**Minimum direct gap across crystals of three elements: searching for a target value**

The question is which of 12 crystals of three elements has a minimum direct gap of 2.47 eV, within 0.10 eV. The minimum direct gap is calculated with HSEsol in VASP, one candidate at a time. The crystal structures were relaxed beforehand with PBEsol, not with the method used for these values. The table below gives the known mean atomic mass of each candidate.

<table>
<tr><th>candidate</th><th>structure</th><th>mean atomic mass (u)</th></tr>
<tr><td>MgSiO3</td><td>R-3</td><td>20.08</td></tr>
<tr><td>HgCdSe2</td><td>P3m1</td><td>117.74</td></tr>
<tr><td>HfTi3O8</td><td>Cmmm</td><td>37.51</td></tr>
<tr><td>Cs2SnCl6</td><td>Fm-3m</td><td>66.36</td></tr>
<tr><td>CdPb3S4</td><td>R-3m</td><td>107.78</td></tr>
<tr><td>Tl2BrCl</td><td>P4/mmm</td><td>131.03</td></tr>
<tr><td>ZnPdP4</td><td>Pc</td><td>49.28</td></tr>
<tr><td>GaInN2</td><td>P-4m2</td><td>53.14</td></tr>
<tr><td>NaMnAs</td><td>P4/nmm</td><td>50.95</td></tr>
<tr><td>Ca2AsI</td><td>R-3m</td><td>70.49</td></tr>
<tr><td>BaTiO3</td><td>P4mm</td><td>46.64</td></tr>
<tr><td>YSbSe3</td><td>Cc</td><td>89.52</td></tr>
</table>

What helps in picking candidates is that, for crystals of three elements, earlier results mostly pair a higher mean atomic mass with a smaller minimum direct gap. The first candidate is Cs2SnCl6, and its minimum direct gap comes out at 3.94 eV. Too high. A higher mean atomic mass should help, so YSbSe3 is next, with a mean atomic mass of 89.52 u, and it gives 1.16 eV. The linear estimate through the last two runs is a mean atomic mass near 78.61 u. The best match left is Ca2AsI, with 70.49 u, giving 2.49 eV. So this crystal is the one, found after three runs.